Task: find which of 10 crystals that contain germanium has a minimum direct gap of 1.355 eV, within 0.100 eV. The minimum direct gap is calculated for one candidate at a time, with rev-vdW-DF2 in CP2K 2026.2.

Known mean atomic mass for all candidates:

| candidate | mean atomic mass (u) |
|---|---|
| ScGe2SbTe5 (P3m1) | 105.55 |
| Si5GeN8 (I-4) | 23.22 |
| ScGe2SbS5 (P3m1) | 52.48 |
| GeBi2Te4 (R3m) | 143.00 |
| LiGeBO4 (I-4) | 22.05 |
| CsGeBr3 (cubic perovskite) | 89.05 |
| Si2GeN4 (R3m) | 26.40 |
| ScGe2SbSe5 (P3m1) | 78.54 |
| SrAlGeH (P3m1) | 47.06 |
| GeSnS2 (R3m) | 63.86 |

The choice follows a trend seen in earlier results. For crystals that contain germanium, those with a higher mean atomic mass mostly have a smaller minimum direct gap.

Start: GeSnS2, with a minimum direct gap of 0.335 eV. Too low. Next is a crystal with a lower mean atomic mass: Si2GeN4, at 26.40 u. It gives 2.548 eV. A linear estimate puts the target at about 46.59 u in mean atomic mass. The nearest candidate left is SrAlGeH, with 47.06 u. Result: 1.347 eV. This is the crystal that was looked for. The search ends after three runs.